## Search over biaxial strain in the (001) plane for a target volume per atom of Bi3SbPClO4 (Cm)

At which biaxial strain in the (001) plane does the volume per atom of Bi3SbPClO4 (Cm) reach 19.765 Å³, within 0.030 Å³? This is determined by calculations with CHGNet 0.3.0 in the chgnet package. Only the settings -1.2, 0, +1.2 and +2.4 % are available for calculation.

Starting at 0 %, a value of 19.870 Å³ is found. Because stretching a crystal usually gives it more volume, and the value obtained so far is too high, the search was moved to -1.2 %. This run gave 19.764 Å³. Result accepted: -1.2 % gives 19.764 Å³, after two runs in all. Interpolation between the runs puts the exact value of 19.765 Å³ at about -1.19 %.